For 10 films that contain fluorine, the ionisation energy is computed one by one with HSE06@PBE using GPAW, until a value of 3.314 eV within 0.200 eV is found. The geometries used here had been relaxed with PBE.

The band gap of each candidate is known from earlier calculations and is listed in the following table.

| candidate | crystal structure | film | band gap (eV) |
|---|---|---|---|
| SrCa2F6(110) | Immm | 9.8 Å | 8.489 |
| Ca2NF(11-20) | R-3m | 5.3 Å | 1.233 |
| SrAgSeF(100) | P4/nmm | 4.2 Å | 1.949 |
| Cs2IF(11-20) | R-3m | 7.2 Å | 4.152 |
| Ca2HF3(111) | – | 13 Å, H at the surface | 5.675 |
| CsRbGeF6(110) | F-43m | 6.4 Å | 8.241 |
| Al4As3F3(010) | Cm | 5.9 Å | 1.917 |
| CaClF(11-20) | P6_3/mmc | 3.9 Å | 7.334 |
| KCaCO3F(11-20) | P-6m2 | 5.2 Å | 5.525 |
| Mg2Zn2ClF7(100) | – | 13 Å, Cl at the surface | 2.817 |

Earlier results for films that contain fluorine show that a larger band gap mostly goes with a higher ionisation energy. This is used to guide the choice of candidates.

1. A first calculation is made for KCaCO3F(11-20), giving 6.982 eV.
2. Since the result is too high, a smaller band gap is required. The candidate Al4As3F3(010) (1.917 eV) gives 6.032 eV.
3. As the value lies above the target, Ca2NF(11-20) is selected, having a smaller band gap of 1.233 eV. It gives 3.423 eV.

The crystal looked for is thus identified, its result matching the target of 3.314 eV.